Here the goal is a mean nearest-neighbour distance of 2.185 Å for SiC (zinc blende), within 0.020 Å, and the setting to vary is share of Si replaced by Sn. All runs use PET-OMat-S+D3(BJ) in UPET 0.3.1. Runs were only possible at 0, 25, 50, 75 and 100 %, so the answer is limited to those points.

First try: 25 %, which gives 1.937 Å. The result falls short, but one point can't tell which way to move. At 75 %, the second run gives 2.018 Å. That moved the right way but not far enough, so the next run is at 100 %, further on. It gives 2.184 Å. With that, the target is met within tolerance and no further runs are needed.

Below is each run mentioned above, listed in the order it was made.

| share replaced (%) | mean nearest-neighbour distance (Å) |
|---|---|
| 25 | 1.937 |
| 75 | 2.018 |
| 100 | 2.184 |